Selecting one of the films that contain indium by electron affinity

Among 8 films that contain indium, I searched for one with an electron affinity within 0.06 eV of 4.18 eV, calculating the candidates one at a time with PBEsol in PySCF 2.15.1. I had relaxed the crystal structures with r2SCAN before these calculations. The table below lists the band gap of each candidate, taken from earlier calculations.

| candidate | crystal structure | film | band gap (eV) |
|---|---|---|---|
| AlIn2Sb2As(010) | Imm2 | 13.2 Å | 0.36 |
| InBSb2(11-20) | P3m1 | 8.1 Å | 0.21 |
| In3SbAsP(100) | Imm2 | 8.9 Å | 0.63 |
| In5Sb3As2(11-20) | R3m | 9.0 Å | 0.74 |
| In2AgAsSe2(100) | I-4m2 | 4.3 Å | 0.28 |
| InAgSe2(11-20) | R-3m | 3.9 Å | 2.40 |
| Sc3InN4(100) | I4/mmm | 4.5 Å | 1.35 |
| KInS2(11-20) | R-3m | 7.9 Å | 2.35 |

For films that contain indium, earlier results indicate that a larger band gap mostly goes with a smaller value of electron affinity, and I chose the candidates with this in mind. The first candidate is InAgSe2(11-20), and its electron affinity comes out as 3.54 eV. Too low, so I looked for a smaller band gap and took Sc3InN4(100) (1.35 eV). The result is 2.71 eV. The rule of thumb failed for Sc3InN4(100), whose result moved away from the target. The band gap is not the only factor, so I went on with the search. Since the result is too low, the next candidate has a smaller band gap. I chose InBSb2(11-20) (0.21 eV), which gives 4.21 eV. This crystal meets the target of 4.18 eV, and I ended the search here.